### Which of the crystals of space group Pm comes closest to a target minimum direct gap

Here the task is to pick, out of 13 crystals of space group Pm, one whose minimum direct gap is 1.4 eV, within 0.1 eV. Each candidate is run separately with PBE in CP2K. From earlier calculations, the mean nearest-neighbour distance of each candidate is already known:

```
candidate    mean nearest-neighbour distance (Å)
WSi2PbO8                                  1.8384
Ga5InAs4P2                                2.4559
Pb2TeS                                    2.9079
Sc2AlGaN4                                 1.9769
Hf5GeN8                                   2.0027
MoSnO5                                    1.9013
Ge2TeS                                    2.5679
Zr3HfS8                                   2.5748
GaInTeS                                   2.5574
Sb2As2Te5Se                               2.8503
Hf3Ge3N8                                  1.9198
GaAl3N4                                   1.9086
LaLuAl2O6                                 1.9606
```

The choice is guided by a trend seen in earlier results for crystals of space group Pm: a larger mean nearest-neighbour distance mostly goes with a smaller minimum direct gap.

A first run on Zr3HfS8 yields 1.2 eV. With the last result too low, Ga5InAs4P2 follows (mean nearest-neighbour distance 2.4559 Å, which is smaller), and it gives 0.2 eV. Against expectation, Ga5InAs4P2 lands further from the target, which shows that mean nearest-neighbour distance isn't the only factor. To bring the value up, Sc2AlGaN4 is next, as its mean nearest-neighbour distance is smaller (1.9769 Å). The result is 2.7 eV. Since the result is above the target, I picked Hf5GeN8, with a larger mean nearest-neighbour distance of 2.0027 Å, and got 1.3 eV. Close enough: this is the crystal that was wanted.